The task is to find, among 8 crystals of four elements, a crystal whose minimum direct gap is 1.430 eV, within 0.050 eV. Each candidate is calculated in turn with rev-vdW-DF2 as implemented in VASP. The calculations start from structures that had been relaxed with r2SCAN+D3(BJ). Each candidate's mean atomic mass is available beforehand and is shown below.

| candidate | structure | mean atomic mass (u) |
|---|---|---|
| H9C14NO | P2_1/c | 8.29 |
| H7C14N2Cl | P-1 | 9.94 |
| ZrHfTiS6 | R3 | 56.66 |
| H7C14N2F | P-1 | 9.26 |
| WMoSeS3 | Cm | 75.82 |
| Cu2WP2Cl2 | Fmm2 | 63.40 |
| SiSnSe3S | P3m1 | 69.29 |
| W3MoSeS7 | P3m1 | 79.24 |

For crystals of four elements, earlier results indicate that the minimum direct gap is mostly larger when the mean atomic mass is higher. The search makes use of this.

1. We start with H9C14NO, which gives 0.490 eV.
2. Since the result is too low, the next candidate should have a higher mean atomic mass. We choose SiSnSe3S, with 69.29 u, and obtain 0.965 eV.
3. Because this is too low, the search moves to W3MoSeS7, a crystal with a higher mean atomic mass of 79.24 u. Its result is 1.431 eV.

This crystal matches the target of 1.430 eV within the tolerance and is the one that was looked for.